Which of 12 crystals that contain magnesium has a formation energy of -2.0179 eV/atom, within 0.1000 eV/atom? We calculate the formation energy for one candidate at a time, with r2SCAN in VASP 6.6.1. We already know the mean nearest-neighbour distance of every candidate from earlier calculations. Here they are.

```
candidate	structure	mean nearest-neighbour distance (Å)
MgZn2O3	P3m1	1.9692
Mg6CdO7	I4/mmm	2.0776
MgTiO3	R3c	1.8945
CsMg4AsN2	P4/mmm	2.3996
MgZnHgTe3	Cm	2.7050
LuMgZn2	Heusler	2.8869
MgZnCd3Te5	R3m	2.7684
MgGeSbAs	P1	2.5369
Mg4PbAs2P2	P4/mmm	2.6228
Mg3Ir	P6_3/mmc	2.6569
NaMg5	P-62m	3.1972
Mg2Ge2Te3S3	Cm	2.4866
```

For crystals that contain magnesium, earlier results link the two properties: when the mean nearest-neighbour distance is larger, the formation energy is mostly higher. We choose candidates with this in mind.

1. NaMg5 goes first. It gives 0.0620 eV/atom.
2. Above the target. Next comes Mg2Ge2Te3S3, with a smaller mean nearest-neighbour distance of 2.4866 Å. It gives -0.4527 eV/atom.
3. This is too high. So we pick a crystal with a smaller mean nearest-neighbour distance: MgZn2O3, with 1.9692 Å. It gives -2.0707 eV/atom.

This is within the tolerance of the target, and the search stops after three runs.